This search aims to identify, among 14 crystals of three elements, one whose density equals 3.7 g/cm³ within 0.3 g/cm³. The density of each candidate is computed individually with PET-MAD-S 1.6+D3(BJ) in UPET.

Values of mean atomic mass, already available for each candidate, are as follows.

| candidate | mean atomic mass (u) |
|---|---|
| Al5AsP4 (I-4) | 33 |
| In4TeS3 (Pm) | 85 |
| YSc4N5 (C2/m) | 34 |
| Si4GeC5 (R3m) | 25 |
| LiBiBr4 (R-3m) | 89 |
| Li4I3Cl (Pm-3m) | 55 |
| Mg2GeO4 (spinel) | 26 |
| TiSi2O6 (C2) | 22 |
| LiLuF4 (I4_1/a) | 43 |
| Hf2SnO6 (P-3m1) | 64 |
| HfSnSe4 (C2/m) | 102 |
| BaAl2Te4 (I422) | 100 |
| B4PN3 (P-6m2) | 15 |
| ZrPtSi (half-Heusler) | 105 |

Among crystals of three elements, earlier results indicate that a higher mean atomic mass mostly goes with a higher density. The search uses this as a guide. Beginning with B4PN3, the calculation yields a density of 2.1 g/cm³. This is below the target, so a crystal with a higher mean atomic mass is taken next. The choice is YSc4N5, whose mean atomic mass is 34 u, and it gives 4.8 g/cm³. A linear estimate through the last two points indicates a mean atomic mass of about 26 u for the target. The remaining candidate nearest to this is Mg2GeO4, at 26 u, which gives 4.4 g/cm³. As the value is too high, a candidate with a lower mean atomic mass is selected, namely TiSi2O6, with 22 u. Its result is 2.7 g/cm³. As the value is too low, a candidate with a higher mean atomic mass is selected, namely Si4GeC5, with 25 u. Its result is 3.9 g/cm³. This crystal is therefore the one sought, and the search ends here.